The strain along [100] under uniaxial stress at which the volume per atom of CoAg3 (Pmm2) comes to 15.85 Å³, within 0.01 Å³, is sought. Calculations were performed with EAM in LAMMPS. No settings other than -3, -1.5, 0, +1.5 and +3 % were considered in the calculations.

First, a run at 0 % is performed, giving 15.72 Å³. The next run used +3 %, which gave 15.87 Å³. This setting was chosen on the side indicated by physics, since stretching a crystal usually gives it more volume and the preceding value was too low. The target is enclosed by the runs at 0 % and +3 %. The intermediate setting +1.5 % is therefore used, and 15.80 Å³ is obtained. The closest result, 15.87 Å³, was obtained with +3 %, but it lies outside the tolerance, as does the result for the other neighbouring setting. Of the two settings, +1.5 % and +3 %, neither reaches 15.85 Å³, which lies between their results. Linear interpolation gives about +2.6 %.

For reference, all runs are collected below in the order in which they were performed.

| strain (%) | volume per atom (Å³) |
|---|---|
| 0 | 15.72 |
| 3 | 15.87 |
| 1.5 | 15.80 |